This study identifies, by calculation, the pressure required for the lattice parameter c of Pd3Se2 (R32) to equal 7.7071 Å within 0.0100 Å. All runs use HSEsol as implemented in the unnamed plane-wave code. Runs are available exclusively at 0, 2.5, 5, 7.5 and 10 GPa, and no intermediate settings were examined.

The first calculation, at 0 GPa, gives 7.7344 Å. The present value is too high. Because pressure usually shortens the lattice parameters, the appropriate next setting is 5 GPa, and this yields 7.6096 Å.

With the target bracketed by 0 GPa and 5 GPa, the next calculation is performed at 2.5 GPa, giving 7.6696 Å. The target of 7.7071 Å is bracketed by the neighbouring settings 0 GPa and 2.5 GPa, but both results lie outside the tolerance. The best available setting is 0 GPa, which gives 7.7344 Å, and a straight-line interpolation puts the target at approximately 1.1 GPa.

The runs are tabulated below in the order in which they were made.

```json
[
  {"pressure (GPa)": 0, "c (Å)": 7.7344},
  {"pressure (GPa)": 5, "c (Å)": 7.6096},
  {"pressure (GPa)": 2.5, "c (Å)": 7.6696}
]
```